Task: find the share of Si replaced by Sb at which the distance to the site's neighbours of TiPdPt2Si4 (Pm) reaches 2.702 Å within 0.005 Å, using LDA calculations in VASP. Only the settings 0, 6.25, 12.5 and 25 % are available for runs.

At 25 %: 2.755 Å. Since the first run, at an end setting, already gave a value that is too high, only one side is left. Next: 6.25 %, giving 2.705 Å. This matches 2.702 Å within the tolerance. The search ends after two runs.